**BiSbS3 (single layer): finding the biaxial strain in its plane that gives the wanted maximum zone-centre phonon frequency without LO shift**

Here we look for a biaxial strain in its plane that brings the maximum zone-centre phonon frequency without LO shift of BiSbS3 (single layer) to 282.27 cm⁻¹. The tolerance is 0.90 cm⁻¹. The runs use LDA in CP2K. The calculations can be done at 0, +0.8, +1.6 and +2.4 %. No other settings are available.

The first try is at +0.8 %, and it gives 276.29 cm⁻¹. We are below the target, but one run gives no direction. The second run, at +2.4 %, gives 264.83 cm⁻¹. A straight line through the last two points meets the target at roughly −0.03 %. So we try 0 % next. The result is 281.89 cm⁻¹. That is within the tolerance, so the search stops here.